### Search among films with (001) faces for a crystal with a given work function

We search 10 films with (001) faces for a work function of 5.06 eV, within 0.04 eV, with one PBEsol calculation in GPAW per candidate.

Earlier calculations give the following values of mean nearest-neighbour distance for the candidates.

```json
[
  {"candidate": "ZrTiCu(001)", "crystal structure": "–", "film": "11 Å, Ti at the surface", "mean nearest-neighbour distance (Å)": 2.690},
  {"candidate": "Co2C(001)", "crystal structure": "Pnnm", "film": "4.3 Å", "mean nearest-neighbour distance (Å)": 1.837},
  {"candidate": "MoSiAs(001)", "crystal structure": "–", "film": "8 Å, As at the surface", "mean nearest-neighbour distance (Å)": 2.614},
  {"candidate": "Ni2Cu3(001)", "crystal structure": "Immm", "film": "18.6 Å", "mean nearest-neighbour distance (Å)": 2.462},
  {"candidate": "W3Si4Ge2(001)", "crystal structure": "C2/m", "film": "4.5 Å", "mean nearest-neighbour distance (Å)": 2.502},
  {"candidate": "Ta(001)", "crystal structure": "bcc", "film": "6.6 Å", "mean nearest-neighbour distance (Å)": 2.769},
  {"candidate": "NaLiAgSn2(001)", "crystal structure": "–", "film": "10 Å, Na at the surface", "mean nearest-neighbour distance (Å)": 2.792},
  {"candidate": "CoNiSiGe(001)", "crystal structure": "P2_1/m", "film": "17.5 Å", "mean nearest-neighbour distance (Å)": 2.285},
  {"candidate": "Ta3Si4Ge2(001)", "crystal structure": "–", "film": "13 Å, Si at the surface", "mean nearest-neighbour distance (Å)": 2.564},
  {"candidate": "Ta3Pt2Si3Ge(001)", "crystal structure": "–", "film": "13 Å, Pt at the surface", "mean nearest-neighbour distance (Å)": 2.601}
]
```

Previous results for films with (001) faces link a larger mean nearest-neighbour distance mostly to a smaller work function, and the choice is based on this. For the first candidate, Ni2Cu3(001), the work function is 4.81 eV. Since the result is too low, we turn to a smaller mean nearest-neighbour distance and take CoNiSiGe(001) (2.285 Å). It gives 4.56 eV. The result for CoNiSiGe(001) moved away from the target, against the rule of thumb, so the mean nearest-neighbour distance is not all that counts. The search continues. Being too low, the result calls for a smaller mean nearest-neighbour distance. Co2C(001), with 1.837 Å, gives 5.04 eV. This is the crystal sought, and the search ends.